Goal: find the pressure that gives GaIn3TeSe3 (P3m1) a lattice parameter a of 4.0338 Å, to within 0.0040 Å. Each run is a PET-OMat-S+D3(BJ) calculation in UPET 0.3.1. Calculations exist for 0, 0.5, 1 and 2 GPa and for no other settings.

A first calculation at 2 GPa returns 3.9798 Å. So far the result is too low. We know that pressure usually shortens the lattice parameters. This points to 0.5 GPa, which gives 4.0329 Å. This is within the tolerance, so the search ends.